We determine the biaxial strain in the (001) plane for which the mean nearest-neighbour distance of Ti3SiO8 (P2/m) comes to 1.8627 Å, within 0.0010 Å, by a sequence of calculations with PBEsol in VASP. At settings other than -3.6, -2.4, -1.2 and 0 %, no runs could be done.

The calculation at -3.6 % serves as a starting point and gives 1.8513 Å. It is known that stretching a crystal usually moves its atoms apart. With the current value too low, the search therefore moves to -1.2 %, where the result is 1.8606 Å.

Since the result moved toward the target without reaching it, the next run is made further on, at 0 %. It yields 1.8661 Å. Of the two neighbouring settings -1.2 % and 0 %, whose results bracket the target of 1.8627 Å, neither lies within the tolerance. The best available value is 1.8606 Å, obtained at -1.2 %. A linear interpolation places the target at about -0.7 %.